Calculations with PET-OMAD-S in UPET were used to determine at which share of S replaced by Se the formation energy of Sb2S3 (single layer) comes to −0.2203 eV/atom, within 0.0006 eV/atom. Runs are available at 0, 16.7, 50, 83.3 and 100 % and at no other settings, which means the setting in question can only be one of these.

The initial run is made at 16.7 % and gives −0.2384 eV/atom.

This is too low, and since one run alone does not show which way to go, a second run is made at 0 %, giving −0.2470 eV/atom.

From a straight line through the last two runs, the target should be reached at about 52 %. The next run is therefore made at 50 %, the nearest setting available, and gives −0.2213 eV/atom.

Since the step was in the right direction yet too small, the next setting, 83.3 %, lies further on. It gives −0.2185 eV/atom.

Here the search stops short of success: the target −0.2203 eV/atom lies between the results for 50 % and 83.3 %, with no setting in between, and neither result is within the tolerance. The closer one is 50 %, at −0.2213 eV/atom, and linear interpolation suggests about 62 %.